Candidates: 16 crystals that contain zirconium. Target density of states near the Fermi level: 1.07 states/eV per atom, within 0.03 states/eV per atom. Method: LDA in Quantum ESPRESSO, one candidate at a time. Known values of the mean nearest-neighbour distance, from earlier calculations, are as follows:

```
candidate,mean nearest-neighbour distance (Å)
ZrVSi2 (Pmn2_1),2.4735
Zr2Ti3N5 (R-3m),2.1401
ZrHfSiGe (P4/mmm),2.6543
ZrPd2Si2 (I4/mmm),2.4516
ZrTiN2 (P4/mmm),2.1814
Zr6MnTe2 (P-62m),2.7667
Zr3Al3Cu2Pd (P-62m),2.5747
Zr2Nb3N5 (R-3m),2.1995
Zr3Pt (P6_3/mmc),2.8826
ZrTiN2 (R-3m),2.1544
Zr2HfTiN4 (Pmm2),2.1851
ZrTaC2 (P4/mmm),2.2524
Zr3Au (Pm-3n),2.7805
Zr3MoN2 (Imm2),2.1265
Zr6FeTe2 (P-62m),2.7596
ZrAl2 (P6/mmm),2.6631
```

Earlier results for crystals that contain zirconium show a trend. Those with a larger mean nearest-neighbour distance mostly have a higher density of states near the Fermi level. This guides the choice.

Zr2Ti3N5 is calculated first. It gives 0.38 states/eV per atom. The value lies below the target. A candidate with a larger mean nearest-neighbour distance is needed. Zr3Au, at 2.7805 Å, gives 1.06 states/eV per atom. This crystal fits the requirement. No further candidates are needed.